# Finding the strain along [010] under uniaxial stress that gives Si5GeN8 (Pm) a target maximum zone-centre phonon frequency without LO shift

This workflow searches for the strain along [010] under uniaxial stress that brings the maximum zone-centre phonon frequency without LO shift of Si5GeN8 (Pm) to 858.31 cm⁻¹ (tolerance 0.80 cm⁻¹). Each run is a GFN1-xTB calculation in tblite 0.8.0. Calculations can be carried out only at -1.5, 0, +1.5 and +3 %, so any answer is restricted to these settings.

The first run, at +3 %, gives 847.78 cm⁻¹.

With the first run at the limit of the range giving too low a value, the remaining settings all lie on one side of it. Of these, +1.5 % is taken next. The result is 852.30 cm⁻¹.

A linear estimate from the last two results puts the target at roughly -0.5 %, so the next run is at 0 %. It gives 857.77 cm⁻¹.

As this falls within the tolerance, the search is complete after three runs.